# Finding a target surface energy among films with (110) faces that contain antimony

This part of the data set asks which of 9 films with (110) faces that contain antimony has a surface energy of 1.673 J/m², within 0.020 J/m². The surface energy is calculated for one candidate at a time with PET-OMat-S in UPET.

Previous calculations provide the mean nearest-neighbour distance of each candidate. They are summarised in the table below.

| candidate | crystal structure | film | mean nearest-neighbour distance (Å) |
|---|---|---|---|
| Ni3Sn2Sb2(110) | C2/m | 11.4 Å | 2.5509 |
| CoOsSb4(110) | P2/m | 11.3 Å | 2.5319 |
| VFeSb(110) | half-Heusler | 6.1 Å | 2.4783 |
| InAlSb2(110) | I-42d | 9.0 Å | 2.7328 |
| AlInSbAs(110) | P222_1 | 8.8 Å | 2.5839 |
| SnSb(110) | P4/mmm | 8.7 Å | 2.9529 |
| IrSbS(110) | Pmn2_1 | 12.1 Å | 2.4400 |
| MnPtSb(110) | half-Heusler | 8.7 Å | 2.6210 |
| MnSb4(110) | C2/m | 3.9 Å | 2.7127 |

Among films with (110) faces that contain antimony, earlier results suggest that the surface energy mostly falls as the mean nearest-neighbour distance rises. The search uses this to choose the next candidate. For the first candidate, MnSb4(110), the calculation gives 0.524 J/m². Too low, so the next choice is VFeSb(110), whose mean nearest-neighbour distance is smaller (2.4783 Å). The result is 1.667 J/m². This is the crystal that was looked for, found after two runs.